## Tuning the transverse strain of Si3N4 (I-43d) by strain along [111] under uniaxial stress

We searched for the strain along [111] under uniaxial stress that brings the transverse strain of Si3N4 (I-43d) to 0.398 % within 0.040 %, calculating each setting with PET-OMAD-S in UPET. The available runs are restricted to -2, -1, +1 and +2 %, and intermediate settings were not computed.

The first run, at +2 %, gives −0.347 %. It is known that a crystal that is stretched in one direction usually shrinks across it. As the value so far is too low, the search turned to +1 %, where the result was −0.177 %. From a straight line through the two latest points, the target should lie at about −2.4 %. The closest setting, −2 %, gives 0.374 %. With this the target of 0.398 % is met within the tolerance, and the search is complete.